### Finding the biaxial strain in the (001) plane that gives CoNi2RuSi8 (Cmmm) a chosen mean nearest-neighbour distance

At which biaxial strain in the (001) plane does the mean nearest-neighbour distance of CoNi2RuSi8 (Cmmm) come to 2.3610 Å, within 0.0010 Å? Calculations with PBE in CP2K give the answer. Results can be looked up for the settings 0, +0.75, +1.5 and +2.25 %, but not for any intermediate setting.

At 0 %, the first run gives 2.3416 Å. The value so far is too low. Since stretching a crystal usually moves its atoms apart, the next run moves to +0.75 %, which gives 2.3493 Å. Right direction, not far enough. The next run is at +2.25 %, which gives 2.3612 Å. This meets the target within the tolerance. In total the search took three runs.

Here are all the runs from this section, in the order they were made.

\begin{tabular}{lr}
\hline
strain (\%) & mean nearest-neighbour distance (Å) \\
\hline
0 & 2.3416 \\
0.75 & 2.3493 \\
2.25 & 2.3612 \\
\hline
\end{tabular}